## How to find the share of Ga replaced by Al that gives Ga5InN6 (R3) a wanted formation energy

Here we search for the share of Ga replaced by Al that gives Ga5InN6 (R3) a formation energy of −0.6048 eV/atom, with a tolerance of 0.0400 eV/atom, by running PET-MAD-S 1.6+D3(BJ) calculations in UPET 0.3.1. Runs are available at 0, 40, 60, 80 and 100 % and at no other settings.

A first calculation at 60 % yields −1.0832 eV/atom.

This falls short of the target. To find out which way to move, we make a second run at 40 %, which gives −0.9260 eV/atom.

We are closer but not there yet. A run further on, at 0 %, gives −0.6077 eV/atom.

This result is close enough to the target, so the search stops after three runs.

It helps to collect all the runs in one place, so the table below gives them in the order they were made.

| share replaced (%) | formation energy (eV/atom) |
|---|---|
| 60 | −1.0832 |
| 40 | −0.9260 |
| 0 | −0.6077 |